The task is to find, among 12 crystals of 5 elements, a crystal whose band gap is 0.981 eV, allowing a deviation of 0.100 eV. We calculate the candidates one after another with r2SCAN0 in VASP 6.6.1. The geometry of each crystal was fixed in advance by a relaxation with PBE.

We already know the mean atomic mass of all candidates. It is listed below.

| candidate | structure | mean atomic mass (u) |
|---|---|---|
| Li3InMo2As2O14 | P-1 | 31.88 |
| Cs2AgAuI3Cl3 | Fmm2 | 105.77 |
| Zn4Si2GeSnN8 | P1 | 38.82 |
| Li3GaMo2As2O14 | P-1 | 29.83 |
| Ti2PdPtSiGe | Pmm2 | 82.99 |
| ScBiSb2Te3Se3 | Pm | 111.72 |
| CdHg3Te2SeS | Cm | 135.05 |
| SiGeCSO | Cc | 32.16 |
| LaScAlBiO6 | R3 | 51.58 |
| SrZrHfSnO6 | R3m | 57.20 |
| Na2NiH4Se2O10 | P-1 | 22.45 |
| SiGe3C2S2O2 | P1 | 36.61 |

It helps to know a trend seen in earlier results for crystals of 5 elements: a higher mean atomic mass usually comes with a smaller band gap. We rely on this trend when picking candidates.

A first calculation is made for Na2NiH4Se2O10. The result is 6.071 eV. This is too high, so we next choose a crystal with a higher mean atomic mass: CdHg3Te2SeS, whose mean atomic mass is 135.05 u. It gives 1.025 eV. This is the crystal we were looking for, and the search ends here after two runs.